Among 8 sheets that contain tungsten, a crystal with an effective hole mass of 0.43 mₑ is sought, within a tolerance of 0.02 mₑ. Each candidate is calculated in turn, with PBE+D3(BJ) in the unnamed code. From previous calculations, the following values of the band gap are known for the candidates.

| candidate | form | band gap (eV) |
|---|---|---|
| W4S3O5 | 2 layers | 0.927 |
| Cu2WP2Cl2 | single layer | 0.832 |
| WMoSe4 | single layer | 1.522 |
| WMoSe3S | 4 layers | 0.510 |
| W2MoSeS5 | single layer | 1.794 |
| W2SeS3 | single layer | 1.820 |
| WS2 | single layer | 1.920 |
| WMoSe2S2 | 5 layers | 0.864 |

Previous results for sheets that contain tungsten point to an opposing tendency, namely that a larger band gap mostly accompanies a smaller effective hole mass. This informs the choice. For W2MoSeS5, the first candidate, the calculation gave 0.48 mₑ. The value lies above the target. The next calculation was for W2SeS3, which has a larger band gap (1.820 eV), and the result was 0.44 mₑ. This identifies the crystal in question, and no further candidates were examined.